At which biaxial strain in the (001) plane does the minimum direct gap of Sr2HfTiO6 (Amm2) reach 2.78 eV, within 0.01 eV? Answered by PBE calculations in VASP 6.6.1. Relaxation of the structures was done earlier, with r2SCAN. Only -0.75, 0, +0.75 and +1.5 % are available as settings.

Start at +0.75 %, giving 2.83 eV. Too high. A second run at +1.5 % shows which way to go. It gives 2.77 eV.

That meets the target of 2.78 eV within tolerance after two runs. Search complete. Interpolated between the runs, the setting for exactly 2.78 eV is about +1.375 %.